We look for the strain along [010] under uniaxial stress at which PdPtSi2 (Pmn2_1) has a density of 9.728 g/cm³, within 0.005 g/cm³. The runs use PBE in VASP 6.6.1. The calculations are restricted to the settings -1, 0, +1 and +2 %.

The search begins at −1 %, where the value is 9.797 g/cm³. The last result is too high, and stretching a crystal usually lowers its density. Accordingly, +1 % is tried next. It yields 9.725 g/cm³. The result lies within the tolerance, and the search stops here, after two runs. Interpolation places exactly 9.728 g/cm³ at roughly +0.92 %.